For H10C15O2 (P-1), the aim is a density of 1.55 g/cm³, within 0.01 g/cm³. The pressure is varied, and each setting is calculated with PET-OMat-S+D3(BJ) in UPET. The accessible settings are limited to 0, 0.5, 1 and 2 GPa.

A first run at 0 GPa gives 1.51 g/cm³. Because pressure raises the density, the search can respond to a value that is too low in a definite way. It continues with 0.5 GPa. That run gives 1.55 g/cm³. This result is within the tolerance. No further run is needed.